**A search of crystals of space group I4/mcm for a given maximum zone-centre phonon frequency without LO shift**

Which of 13 crystals of space group I4/mcm has a maximum zone-centre phonon frequency without LO shift of 337 cm⁻¹, within 30 cm⁻¹? To find out, the maximum zone-centre phonon frequency without LO shift was calculated for one candidate after another with MACE-MPA-0 in MACE. Values of the volume per atom from earlier calculations are available for all the candidates and are listed in the table.

\begin{tabular}{lr}
\hline
candidate & volume per atom (Å³) \\
\hline
LuYO3 & 13.9 \\
LaScO3 & 13.4 \\
AlGaTe2 & 29.0 \\
Na2Ga & 27.6 \\
GaBiO3 & 12.0 \\
MnCdO3 & 10.9 \\
Ca3TiO5 & 13.7 \\
Zr2Ni & 18.7 \\
In2Ni & 18.9 \\
CaOsS3 & 19.0 \\
MgGeO3 & 9.8 \\
NaScTe2 & 31.3 \\
Co2Cu & 12.0 \\
\hline
\end{tabular}

Among crystals of space group I4/mcm, previous results show that the maximum zone-centre phonon frequency without LO shift is mostly lower where the volume per atom is larger, so the choice was guided by the volume per atom.

The search started with MnCdO3, giving a maximum zone-centre phonon frequency without LO shift of 516 cm⁻¹. Since the result is too high, I moved to LuYO3, whose volume per atom is larger at 13.9 Å³, and this gives 824 cm⁻¹. The result for LuYO3 moved away from the target, against the rule of thumb, so the volume per atom is clearly not all that matters. The search continues below. Since the result is too high, I moved to AlGaTe2, whose volume per atom is larger at 29.0 Å³, and this gives 329 cm⁻¹. This lies close enough to the target of 337 cm⁻¹, so the search ended with this crystal after three runs.